This search determines the share of Cd replaced by Mg that brings the volume per atom of CdTe (wurtzite) to 35.52 Å³ (tolerance 0.08 Å³). Each run is a PBE calculation in GPAW. Runs are available only at 0, 25, 50, 75 and 100 %.

We begin at 50 % and obtain 35.17 Å³. Below target. A second point at 100 % is needed to see the direction and gives 34.42 Å³. From the last two runs, a straight line places the target at roughly 27 %, so the nearest available setting, 25 %, is run next and gives 35.55 Å³. This is within the tolerance, and the search ends.